Search over the biaxial strain in the (001) plane for a target mean nearest-neighbour distance of Ir5Sn7 (I4mm)

Calculations with PBE in VASP 6.6.1 were used to establish the biaxial strain in the (001) plane at which Ir5Sn7 (I4mm) attained a mean nearest-neighbour distance of 2.609 Å, with a tolerance of 0.003 Å. The grid of settings comprised -4.5, -3, -1.5 and 0 % only.

The search began at 0 %, where the value was 2.674 Å.
The value obtained so far was too high. Since stretching a crystal usually moves its atoms apart, the next run used -3 %, which gave 2.629 Å.
From the last two points, a linear estimate put the target at roughly -4.3 %. The closest setting, -4.5 %, was used next and gave 2.607 Å.
This lay close enough to the target of 2.609 Å, and the search stopped after three runs.